Our question is this: which biaxial strain in the (0001) plane brings the density of states near the Fermi level of LaRu3Si2 (P6/mmm) to 0.86 states/eV per atom, to within 0.01 states/eV per atom? To find out, we run calculations with PBEsol in VASP 6.6.1. For this question, the runs are limited to -1.2, 0, +1.2 and +2.4 %. Other settings cannot be computed here.

For a start, we try +2.4 %, which gives 0.76 states/eV per atom. Here is what we know so far: the first run used the end of the range, and its value is too low. The remaining settings all lie on one side of it. Trying 0 % next, we get 0.88 states/eV per atom. The target is somewhere between the results at 0 % and +2.4 %. A run at +1.2 %, between them, gives 0.86 states/eV per atom. That is close enough to the target of 0.86 states/eV per atom, so the search stops here after three runs.